**Biaxial strain in the (0001) plane and the band gap of Ba2LaSbO6 (R-3): locating a target value**

Find the biaxial strain in the (0001) plane for which the band gap of Ba2LaSbO6 (R-3) equals 3.079 eV, within 0.020 eV. The calculations use PBE and run in SIESTA. A calculation is possible at -2, -1, 0, +1 and +2 %, but at no other setting.

Start with 0 %. The calculation returns 3.287 eV.

We are too high, but one run cannot show the way. The next run is at −2 %. It gives 3.453 eV.

By a linear estimate, the target is reached at about +2.5 %. We take +2 %, the nearest setting. The run gives 3.080 eV.

This meets the target of 3.079 eV within the tolerance. The search took three runs.